Searching crystals of space group P4/nmm for a target maximum zone-centre phonon frequency without LO shift

Which of 10 crystals of space group P4/nmm has a maximum zone-centre phonon frequency without LO shift of 301 cm⁻¹, within 8 cm⁻¹? We answer this one candidate at a time. Each calculation uses PET-OMat-S in UPET.

Each candidate's mean nearest-neighbour distance was calculated before. The values are listed here.

| candidate | mean nearest-neighbour distance (Å) |
|---|---|
| ZrAl2Cu | 2.7319 |
| TiVGe | 2.5892 |
| TaCu | 2.6603 |
| TiVSi | 2.4830 |
| TaNbN | 2.2100 |
| SrMnP2 | 2.5719 |
| NaAlSi | 2.7646 |
| Na2NdBiSb | 3.0309 |
| LiMnSb2 | 2.8305 |
| BaZn2Ga2 | 2.8327 |

Earlier results for crystals of space group P4/nmm show a pattern. Those with a larger mean nearest-neighbour distance mostly have a lower maximum zone-centre phonon frequency without LO shift. This guides the choice.

The first calculation is for LiMnSb2. It yields 220 cm⁻¹. The value is too low. We choose TaCu, whose mean nearest-neighbour distance is smaller, at 2.6603 Å. It returns 198 cm⁻¹. TaCu did not behave as expected. Its value moved away from the target. The mean nearest-neighbour distance alone does not decide the result. We continue. To bring the value up, we move to TiVSi, whose mean nearest-neighbour distance of 2.4830 Å is smaller. Its result is 407 cm⁻¹. The linear estimate from the last two results is a mean nearest-neighbour distance of about 2.5729 Å. The closest remaining candidate is SrMnP2, with 2.5719 Å. Its result is 388 cm⁻¹. The result lies above the target. So we move to a larger mean nearest-neighbour distance. TiVGe, with 2.5892 Å, gives 306 cm⁻¹. That is the crystal we wanted. The search took five runs.